The target was an ionisation energy of 6.12 eV, with a tolerance of 0.08 eV, and the candidates were 12 films that contain sulfur. Each run used WC in SIESTA 5.4.2 and covered a single candidate. We took the crystal structures as previously relaxed with PBEsol.

Before the search, we gathered the band gap of each candidate from earlier calculations:

```json
[
  {"candidate": "KBiS2(11-20)", "crystal structure": "–", "film": "10 Å, K at the surface", "band gap (eV)": 1.17},
  {"candidate": "Pb2SeS(11-20)", "crystal structure": "R-3m", "film": "8.5 Å", "band gap (eV)": 1.15},
  {"candidate": "Ga4Se5S(010)", "crystal structure": "–", "film": "12 Å, S at the surface", "band gap (eV)": 1.31},
  {"candidate": "ZnBe3Se2S2(11-20)", "crystal structure": "R3m", "film": "3.6 Å", "band gap (eV)": 3.78},
  {"candidate": "ZnCd3Se3S(010)", "crystal structure": "Cm", "film": "4.2 Å", "band gap (eV)": 2.63},
  {"candidate": "PdSeS(100)", "crystal structure": "Pca2_1", "film": "5.8 Å", "band gap (eV)": 0.72},
  {"candidate": "Hg5SeS4(100)", "crystal structure": "I-4m2", "film": "8.4 Å", "band gap (eV)": 0.93},
  {"candidate": "ZrHgS3(11-20)", "crystal structure": "R-3c", "film": "6.6 Å", "band gap (eV)": 0.68},
  {"candidate": "TiCu4S4(001)", "crystal structure": "I-42m", "film": "5.2 Å", "band gap (eV)": 0.73},
  {"candidate": "Mg2Zn3S5(11-20)", "crystal structure": "R3m", "film": "5.8 Å", "band gap (eV)": 3.10},
  {"candidate": "MgCdSeS(11-20)", "crystal structure": "R3m", "film": "4.2 Å", "band gap (eV)": 2.87},
  {"candidate": "Na2SO4(001)", "crystal structure": "Fddd", "film": "9.3 Å", "band gap (eV)": 5.02}
]
```

The choice was guided by earlier results for films that contain sulfur: among them, a larger band gap mostly came with a higher ionisation energy. A first run was made for KBiS2(11-20), giving 4.22 eV. The value lay below the target, so the search moved to a larger band gap. For Na2SO4(001), with 5.02 eV, the calculation gave 6.80 eV. The linear estimate from the last two runs was a band gap of about 4.01 eV. Among the crystals left, ZnBe3Se2S2(11-20), at 3.78 eV, was nearest, and its calculation gave 6.62 eV. Since the last result was too high, a candidate with a smaller band gap was taken. For MgCdSeS(11-20) (2.87 eV), 6.30 eV was obtained. Treating the last two results as lying on a straight line suggested a band gap of about 2.36 eV, so ZnCd3Se3S(010), with 2.63 eV, was calculated next, yielding 6.08 eV. With the value inside the tolerance around the target of 6.12 eV, this crystal was the answer, found after five runs.